At which pressure does the density of Al5AgS8 (F-43m) attain 3.54 g/cm³, within a tolerance of 0.02 g/cm³? This question is addressed by PBE+D3(BJ) calculations in VASP 6.6.1. In the present work, only the settings 0, 3, 6, 9 and 12 GPa were accessible to calculation.

An initial calculation at 0 GPa yields 3.26 g/cm³. The current value is too low. As pressure raises the density, the appropriate next setting is 3 GPa, for which the calculation returned 3.36 g/cm³. A straight line through the last two runs reaches the target at approximately 8.4 GPa. The nearest available setting, 9 GPa, gives 3.54 g/cm³. With this result inside the tolerance, the search is complete after three runs in total.